Among 12 crystals that contain molybdenum, we look for a density of 4.773 g/cm³ within 0.400 g/cm³. Candidates are run one after another, with PET-MAD-S 1.6 in UPET.

Known values of the mean atomic mass for the candidates:

| candidate | mean atomic mass (u) |
|---|---|
| W3Mo (Cmmm) | 161.87 |
| TaWMoP3 (Amm2) | 92.28 |
| W2MoSe9 (P-3m1) | 97.86 |
| TaPtMo2 (P4_2/mmc) | 141.98 |
| Ba2SrTiMoO8 (R3m) | 48.78 |
| ZrMoO5 (Pm) | 38.17 |
| Al2Mo3 (P4/mbm) | 68.36 |
| VMoSi2 (Pmmm) | 50.77 |
| TiVMo2N4 (P-6m2) | 43.34 |
| WMoTeO9 (P3m1) | 45.95 |
| Ta2Nb2Mo2C3 (C2/m) | 86.18 |
| Ta4NbMoC6 (Cm) | 82.06 |

We use a trend from earlier results for crystals that contain molybdenum: where the mean atomic mass is higher, the density is mostly higher.

The first candidate is WMoTeO9. Its density comes out as 5.609 g/cm³. The value is above the target. We move to a lower mean atomic mass and try ZrMoO5 (38.17 u), which gives 4.658 g/cm³. That is the crystal we were after. The search ends.